The task is to find out at which pressure the minimum direct gap of AlB3N4 (Pmm2) equals 2.69 eV, within 0.01 eV, using calculations with PBE+D3(BJ) in CP2K. Only the settings 0, 0.5, 1, 1.5 and 2 GPa can be used for the runs, so we have to pick from this list.

We start at 0 GPa and get 2.85 eV. Here is what we know so far: the first run used the end of the range, and its value is too high. The remaining settings all lie on one side of it. Trying 1 GPa next, we get 2.74 eV.

If we draw a straight line through the last two results, it hits the target at about 1.45 GPa. We run the nearest available setting, 1.5 GPa, and get 2.69 eV. We have hit the target of 2.69 eV closely enough, so no more runs are needed. In total the search took three runs.